The aim is to find the strain along [001] under uniaxial stress at which ZrAl (P4/mmm) has a uniaxial stress of -1.91 GPa, to within 0.20 GPa. Each run uses PBEsol in Quantum ESPRESSO. Runs can be performed at -1.6, -0.8, +0.8 and +1.6 % and at no other settings.

The search begins at +0.8 %, which gives 0.82 GPa.
It is established that more stretching needs more tensile stress. With the value so far too high, the search continues at -1.6 %. The result is -1.91 GPa.
The search ends here, after two runs. The result is within the tolerance.